### Finding the share of Y replaced by Ti that gives YN (rock salt) the wanted density

At which share of Y replaced by Ti does the density of YN (rock salt) reach 5.852 g/cm³, within 0.020 g/cm³? I ran PBEsol calculations in Quantum ESPRESSO 7.5 to find out. The settings we could run are 0, 25, 50, 75 and 100 %. Nothing in between was computed.

Run 1 at 100 % comes out at 5.529 g/cm³. The value from the first run is too low, and that run used the end setting of the range. So the only settings worth trying are on the opposite side. With 75 % the result is 5.673 g/cm³. Drawing a straight line through the last two results puts the target near 44 %. I ran the nearest setting, 50 %, and got 5.786 g/cm³. A straight line through the last two runs reaches the target at about 35 %. The nearest available setting is 25 %, which gives 5.892 g/cm³. Between 25 % and 50 % there is no other setting, and the target of 5.852 g/cm³ sits between their results. Neither is within the tolerance. The nearer one is 25 %, giving 5.892 g/cm³. Drawing a straight line between the two gives about 34 % for the target.